ZnCdSeS (Pm): which strain along [010] under uniaxial stress gives a band gap of 1.948 eV, to within 0.002 eV? Calculations with GLLB-SC in GPAW should answer this. Geometries: taken from a prior relaxation with r2SCAN. The available settings are -2, -1, 0, +1 and +2 %. No runs are possible between or beyond them.

Starting at 0 % gives 1.896 eV. That is below the target. With only one point the direction is unclear, so a second run at +1 %, giving 1.943 eV. The change was in the right direction but too small. Continued to +2 %, which gives 1.948 eV. This is close enough to 1.948 eV, so the search ends here, after three runs.